# Tuning the band gap of Si2GeO6 (C222) by biaxial strain in the (100) plane

Using PBEsol in Quantum ESPRESSO, I searched for the biaxial strain in the (100) plane at which Si2GeO6 (C222) has a band gap of 4.612 eV, within 0.030 eV. My runs can be set up at 0, +1.2, +2.4 and +3.6 % and nowhere else.

My first run was at +3.6 %, and the result is 4.110 eV. At the extreme setting used first, the result was too low. I therefore turned to the remaining side and ran +2.4 %, which gives 4.312 eV.

Not yet far enough, though in the right direction. At +1.2 % the result is 4.481 eV. A straight line through the two latest runs points to about +0.3 %. The nearest available setting is 0 %, where I obtained 4.613 eV. That result lies close enough to the target of 4.612 eV, and the search stops after four runs.